This record asks which of 10 crystals that contain hydrogen has a maximum zone-centre phonon frequency without LO shift of 987 cm⁻¹, to within 40 cm⁻¹. The maximum zone-centre phonon frequency without LO shift is calculated for one candidate at a time with LDA in Quantum ESPRESSO. The table below lists the mean nearest-neighbour distance of each candidate, taken from earlier calculations.

```
candidate,mean nearest-neighbour distance (Å)
KHF2 (I4/mcm),1.5171
CaH2 (fluorite),2.2938
SrHF (half-Heusler),2.4578
CsSrH3 (cubic perovskite),2.5558
KNaH2 (P4/mmm),2.5724
MgH2 (rutile),1.9049
BeH2 (rutile),1.5532
BaHI (P4/nmm),2.9081
ScH2 (fluorite),2.0283
TiH2 (I4/mmm),1.8809
```

The choice was guided by earlier results for crystals that contain hydrogen: where the mean nearest-neighbour distance is larger, the maximum zone-centre phonon frequency without LO shift is mostly lower.

The first candidate is SrHF, with a maximum zone-centre phonon frequency without LO shift of 871 cm⁻¹. Too low. Moving to a smaller mean nearest-neighbour distance, the search takes CaH2, at 2.2938 Å, which returns 961 cm⁻¹. This crystal meets the target within the tolerance, and the search finished after two runs.